I search for the pressure at which the density of Ta4NbVN6 (P-6) comes to 12.356 g/cm³, accepting a deviation of 0.020 g/cm³. Each run is a PET-OMAD-S calculation in UPET. Only the following settings can be computed: 0, 2.5, 5 and 7.5 GPa.

My first calculation is at 0 GPa, and the result is 12.066 g/cm³. With the value too low, I use the fact that pressure raises the density and pick 2.5 GPa next. This gives 12.169 g/cm³. I draw a straight line through the last two results. It meets the target near 7.0 GPa, so I run at 7.5 GPa, the closest setting, and get 12.367 g/cm³. The result lies within the tolerance, and I end the search.